# Identifying, among crystals of four elements, a crystal with a specified minimum direct gap

To find a crystal with a minimum direct gap of 2.50 eV, within 0.10 eV, among 12 crystals of four elements, the candidates are calculated successively with r2SCAN in the unnamed code. Previous calculations supply the following values of the volume per atom for the candidates.

```
candidate           volume per atom (Å³)
SnPb4Te2S3 (I4mm)                  29.58
MgZnH3F (Amm2)                      9.85
Zn3Hg2SeS4 (R3m)                   22.66
Al3SbAsP (P3m1)                    24.12
ZnPbTeSe (P3m1)                    32.78
ZnCdHgTe3 (Imm2)                   32.98
MgCdHg3Se5 (Imm2)                  28.72
PbSbS2Br (C2/m)                    29.05
NaLiI6O16 (P-4)                    15.53
BaZrSeO2 (P4/mmm)                  19.71
Mg4ZrHfO8 (C2/m)                   11.77
La2BeSb2Te (P-6m2)                 39.00
```

The choice is guided by a trend in earlier results for crystals of four elements: those with a larger volume per atom mostly show a smaller minimum direct gap. NaLiI6O16 is calculated first and gives 3.68 eV. The result lies above the target. A candidate with a larger volume per atom is therefore selected, namely Al3SbAsP, at 24.12 Å³, and its calculation yields 1.14 eV. A straight line through the last two results places the target at a volume per atom of about 19.52 Å³. Of the remaining candidates, BaZrSeO2 comes closest, with 19.71 Å³, and gives 2.45 eV. With this value, the crystal meets the target of 2.50 eV and the search is complete after three runs.